To find which of 12 crystals that contain antimony reaches a minimum direct gap of 0.4 eV within 0.1 eV, we ran PBE calculations in FLEUR MaX-R8.1, one candidate at a time. All calculations started from structures that had been relaxed with PBEsol. The table below gives the known mean atomic mass of each candidate.

| candidate | structure | mean atomic mass (u) |
|---|---|---|
| Al2InSb3 | I-4m2 | 89 |
| BaTaSbO6 | F-43m | 60 |
| InSbTe3 | Cm | 124 |
| YPtSb | half-Heusler | 135 |
| AlSbN2 | Pmc2_1 | 44 |
| B6Sb | R-3m | 27 |
| K3Sb | Fm-3m | 60 |
| Ca4Sb2O | I4/mmm | 60 |
| Li2VSbO6 | R-3 | 28 |
| KBeSb | P6_3/mmc | 57 |
| ScGaSb2 | P3m1 | 90 |
| Al3SbAs2 | I-4m2 | 59 |

We used a trend from earlier results for crystals that contain antimony: those with a higher mean atomic mass mostly have a smaller minimum direct gap.

1. A first calculation for InSbTe3 gave 0.7 eV.
2. The value was above the target. We moved to a higher mean atomic mass and took YPtSb (135 u), which gave 0.4 eV.

This crystal met 0.4 eV, which ended the search after two runs.